Using MACE-MPA-0 in MACE, I compute the density of one candidate after another among 10 crystals of space group R3m until one is at 5.228 g/cm³ to within 0.100 g/cm³.

I list the known mean atomic mass of every candidate here:

```json
[
  {"candidate": "Zn2TeSe", "mean atomic mass (u)": 84},
  {"candidate": "Si4Sn", "mean atomic mass (u)": 46},
  {"candidate": "NaVS2", "mean atomic mass (u)": 35},
  {"candidate": "Al2Ga5SbAs6", "mean atomic mass (u)": 70},
  {"candidate": "Na3SbSeS3", "mean atomic mass (u)": 46},
  {"candidate": "KNbO3", "mean atomic mass (u)": 36},
  {"candidate": "EuTlSeS", "mean atomic mass (u)": 117},
  {"candidate": "Na2Hf3Cl8", "mean atomic mass (u)": 67},
  {"candidate": "K2ZrAlBO6", "mean atomic mass (u)": 28},
  {"candidate": "Ti2CoCuSb2", "mean atomic mass (u)": 77}
]
```

Earlier results for crystals of space group R3m show that those with a higher mean atomic mass mostly have a higher density. I use this to choose the next candidate.

1. The first candidate is K2ZrAlBO6, and its density comes out as 3.086 g/cm³.
2. To bring the value up I chose Al2Ga5SbAs6, whose mean atomic mass of 70 u is higher. Its result is 4.722 g/cm³.
3. By a straight line through the last two points, the target lies at a mean atomic mass of about 83 u. Of the candidates left, Zn2TeSe is closest with 84 u. It gives 5.247 g/cm³.

Good enough: this crystal meets the target, and it took three runs.